The aim is to find the pressure at which Pd8SiGe3 (Pmm2) has a lattice parameter a of 4.275 Å, to within 0.008 Å. Calculations were performed with MACE-MPA-0 using MACE 0.3.16. Results exist for the settings 0, 4, 8 and 16 GPa only. Intermediate settings were not computed.

The search begins at 0 GPa, where the result is 4.446 Å.

As pressure usually shortens the lattice parameters, and the value obtained so far was too high, the search continued with 8 GPa. The result was 4.351 Å.

A linear estimate from the last two results places the target near 14.4 GPa. The closest setting, 16 GPa, gives 4.279 Å.

The result is close enough to 4.275 Å, so no further runs are needed. The search took three runs.